# Adjusting biaxial strain in the (100) plane to reach a set mean nearest-neighbour distance for ThPt2Si2 (I4/mmm)

At which biaxial strain in the (100) plane does the mean nearest-neighbour distance of ThPt2Si2 (I4/mmm) reach 2.542 Å, within 0.004 Å? This is answered with r2SCAN calculations in the unnamed plane-wave code. Calculations can be carried out only at the following settings: -3.6, -2.4, -1.2 and 0 %.

The first run, at 0 %, gives 2.595 Å.

Because stretching a crystal usually moves its atoms apart, a value that is too high indicates which side to search next. The choice is −2.4 %, giving 2.543 Å. That result lies within the tolerance, so the search stops here after two runs.